This section determines the biaxial strain in the (0001) plane at which CdS (wurtzite) has a density of 4.83 g/cm³, within 0.01 g/cm³, using PBEsol in VASP. For this search, the permitted settings are 0, +1.5, +3 and +4.5 % and no others.

At +1.5 %, the first run gives 4.76 g/cm³.
So far the value is too low. Since stretching a crystal usually lowers its density, the next setting lies on the side that corrects this, and 0 % gives 4.83 g/cm³.
With this, the search is complete after two runs.